Tuning the lattice parameter c of WAsBr (P-6m2) through the pressure

The aim is to find the pressure that brings the lattice parameter c of WAsBr (P-6m2) to 13.2460 Å within 0.0300 Å. We calculate this with PBE+D3(BJ) in GPAW. We compute this quantity only at 0, 1.5, 3 and 6 GPa.

The first run, at 1.5 GPa, gives 13.4140 Å.

The value so far is too high. Since pressure usually shortens the lattice parameters, the next run uses 6 GPa, which gives 13.0162 Å.

A straight line through the last two runs reaches the target at about 3.4 GPa. The nearest available setting, 3 GPa, gives 13.2543 Å.

With 13.2543 Å at 3 GPa, the result matches the target of 13.2460 Å, and the search takes three runs.